We look for the biaxial strain in its plane that brings the ionisation energy of Bi2Se3 (single layer) to 6.11 eV (tolerance 0.01 eV), calculating with PBE in VASP 6.6.1. The choice is limited to 0, +1, +2 and +3 %. Settings in between can't be run.

The search begins at 0 %, with a result of 6.00 eV. Too low on the first run, at the edge of the range. Only one direction is left to search. With +2 %, the result is 6.08 eV. The last two runs, joined by a straight line, point to about +2.8 %. So the next run is at +3 %, the nearest setting available, and it gives 6.11 eV. Good enough. The search is finished.

The table below lists every run so far, earliest first.

| strain (%) | ionisation energy (eV) |
|---|---|
| 0 | 6.00 |
| 2 | 6.08 |
| 3 | 6.11 |